For La2AlSi (Amm2), we seek the biaxial strain in the (010) plane that yields a volume per atom of 26.92 Å³ to within 0.07 Å³, by means of r2SCAN calculations in VASP. The settings considered here are limited to -4.5, -3, -1.5 and 0 %.

Starting at 0 %, we obtain 27.46 Å³. The present value is too high. Because stretching a crystal usually gives it more volume, the appropriate next setting is -1.5 %, and this yields 26.95 Å³. Agreement with 26.92 Å³ is thus achieved within the tolerance, concluding the search after two runs.